Screening crystals that contain zinc for a target band gap

Problem: find a crystal among 12 crystals that contain zinc with a band gap of 1.800 eV, within 0.040 eV. Method: calculate the band gap with HSE06@PBE in GPAW, candidate by candidate. The geometry of each crystal was taken from a previous relaxation with PBEsol.

We already know the mean atomic mass of each candidate. The values are these:

| candidate | structure | mean atomic mass (u) |
|---|---|---|
| MgZn3Se4 | P3m1 | 67.0 |
| ZnCd3S4 | P-43m | 66.4 |
| Zn2HgTe2Se | Imm2 | 110.9 |
| MgZnSiGeO6 | R3 | 28.6 |
| Mg3Zn3Te5Se | P31m | 82.2 |
| Zn3AgSbO6 | R-3c | 47.4 |
| Sr3CaZn2N4 | Amm2 | 49.0 |
| Zn3Se2S | P3m1 | 64.4 |
| ZnCd7S8 | P3m1 | 69.3 |
| ZnIn2Se4 | I-42m | 87.3 |
| ZnCdGeO4 | Pmc2_1 | 44.9 |
| ZnCdSe2 | Pmc2_1 | 83.9 |

In crystals that contain zinc, as earlier results show, the band gap is mostly smaller where the mean atomic mass is higher. This points to which candidate to take.

Our first choice is ZnCdGeO4, and its band gap is 2.640 eV.

Since the value is too high, we choose Zn3Se2S, whose mean atomic mass is higher, at 64.4 u. Its result is 2.487 eV.

The value exceeds the target, which points to a crystal with a higher mean atomic mass. Mg3Zn3Te5Se has 82.2 u, and its calculation gives 1.901 eV.

A straight line through the last two results puts the target at a mean atomic mass of about 85.3 u. Among the remaining candidates, ZnCdSe2 comes nearest, with 83.9 u, and gives 1.787 eV.

Its value matches the target of 1.800 eV within the tolerance, and the search stops after four runs.